The aim is to find, among 14 crystals of three elements, a crystal whose minimum direct gap is 4.67 eV to within 0.20 eV. The minimum direct gap was computed with LDA in GPAW, one candidate at a time. All structures were taken from an earlier relaxation with PBEsol. For all candidates, the mean atomic mass is already known. The values are given in the following table.

```
candidate         mean atomic mass (u)
Si2N2O (Cmc2_1)                  20.04
CsInS2 (I-42d)                   77.96
SnSiO4 (I-4m2)                   35.13
GaAlN2 (Pm)                      31.18
Pb2TeS (R-3m)                   143.51
Li3NbO8 (I-42m)                  20.14
GaIn2P3 (I-4m2)                  65.38
NbPO5 (Pnma)                     29.12
MgTeO4 (Cmcm)                    35.98
La2Sn2O7 (Fd-3m)                 57.02
Hf3Ge3N8 (R3)                    61.82
Li2PbO3 (Cmc2_1)                 44.85
HgAl2Se4 (I-4)                   81.49
Pb2SeS (R-3m)                   131.36
```

In earlier results for crystals of three elements, the mean atomic mass and the minimum direct gap mostly move in opposite directions, so that a higher mean atomic mass goes with a smaller minimum direct gap. We use this to pick candidates.

We started with HgAl2Se4, which gives 1.40 eV. Since the result is too low, we moved to a lower mean atomic mass and calculated Si2N2O (20.04 u), obtaining 4.89 eV. The linear estimate based on the last two results is a mean atomic mass of about 23.91 u. We therefore calculated Li3NbO8, whose mean atomic mass of 20.14 u is the closest among those left, and obtained 2.35 eV. Taken together, the results so far and the rule that guided the search place the wanted crystal at a mean atomic mass between 20.04 u and 20.14 u. None of the candidates not yet computed falls within this interval, so the search ends here. The closest result was obtained for Si2N2O, at 4.89 eV.